At which strain along [1-100] under uniaxial stress does the mean nearest-neighbour distance of In4P3N (R3m) come to 2.3899 Å, within 0.0007 Å? Calculations with MACE-MPA-0+D3(BJ) in MACE answer this. Runs are available only at the following settings: -3, -2, -1 and 0 %.

The search starts at 0 %, which gives 2.4047 Å.

Going to −2 % is the natural next step, because the value is too high and stretching a crystal usually moves its atoms apart. The run at −2 % gives 2.3945 Å.

The last two runs, joined by a straight line, give an estimate of about −2.9 %. The next run therefore goes to −3 %, the nearest available setting, giving 2.3901 Å.

This is close enough to 2.3899 Å, so no further runs are needed.